I ask at which share of Al replaced by Cd the lattice parameter a of LiAlSi (P4/nmm) reaches 4.0026 Å, within 0.0020 Å, and answer this with PET-OMat-S calculations in UPET. The settings available to me were 0, 6.25, 12.5 and 25 %, and I have no results in between.

I start at 25 % and obtain 4.0358 Å. My first result, obtained at one limit of the settings, exceeded the target. With only one direction left to explore, I ran 6.25 % next and obtained 4.0155 Å. Since the previous step went the right way but not far enough, the next run is at 0 %. The result is 4.0036 Å. This matches the target of 4.0026 Å within the tolerance, so I stopped the search after three runs.